## Biaxial strain in the (010) plane as a control parameter for the in-plane stress of Zn4TeSe2S (Pm)

The aim was to identify the biaxial strain in the (010) plane at which Zn4TeSe2S (Pm) has an in-plane stress of −1.0 GPa, within 0.2 GPa. To this end, PBEsol calculations were carried out with GPAW 26.7.0. The available settings are restricted to -1.5, -0.75, +0.75 and +1.5 %.

The search was started at +1.5 %, where 1.8 GPa was found. The value obtained so far was too high. Since more stretching needs more tensile stress, the search moved to +0.75 %, which gave 0.9 GPa.

From a straight line through the two most recent points, the target is expected at about −0.83 %. The run at −0.75 %, the nearest available setting, yielded −0.9 GPa. This is within the tolerance, and the search was therefore ended.

The following table collects every run described in this section, in the sequence in which it was carried out.

| strain (%) | in-plane stress (GPa) |
|---|---|
| 1.5 | 1.8 |
| 0.75 | 0.9 |
| −0.75 | −0.9 |